## Biaxial strain in the (001) plane required for a given volume per atom in ThAu (Cmcm)

Target: volume per atom of ThAu (Cmcm) equal to 26.470 Å³, within 0.020 Å³. The biaxial strain in the (001) plane needed is found from MACE-MPA-0 calculations in MACE. The available settings are limited to 0, +0.5, +1 and +1.5 %.

Run 1, at +1 %: 26.595 Å³. The value so far is too high. Since stretching a crystal usually gives it more volume, the next setting was taken on the side this indicates: 0 %, which gave 26.432 Å³. Bracketed by 0 % and +1 %, the target is next sought at +0.5 %: 26.517 Å³. The target of 26.470 Å³ is bracketed by the results for 0 % and +0.5 %, and these settings are neighbours, but both results are outside the tolerance. The search therefore ends without a setting. The closest result is 26.432 Å³, obtained with 0 %. A straight line between the two results gives about +0.22 %.